Calculations with HSE06 (VASP) were used to establish which share of Zn replaced by Hg brings the band gap of ZnTe (zinc blende) to 2.29 eV, with a tolerance of 0.09 eV. The geometries used here come from an earlier relaxation with r2SCAN. At 0, 25, 50 and 75 %, and at no other setting, runs could be performed.

Starting at 75 %, the calculation yields 0.45 eV. The first run was made at one end of the available range, and its result was too low. Only settings on one side of it therefore remain, and the next run uses 50 %, which gives 0.93 eV. The last step went in the right direction but not far enough, so the next run is at 25 %, which gives 1.55 eV. Since the previous step helped but fell short, 0 % is tried next and gives 2.25 eV. The result meets the target of 2.29 eV within the tolerance, which ends the search.

All runs described above are listed below in the order in which they were made.

| share replaced (%) | band gap (eV) |
|---|---|
| 75 | 0.45 |
| 50 | 0.93 |
| 25 | 1.55 |
| 0 | 2.25 |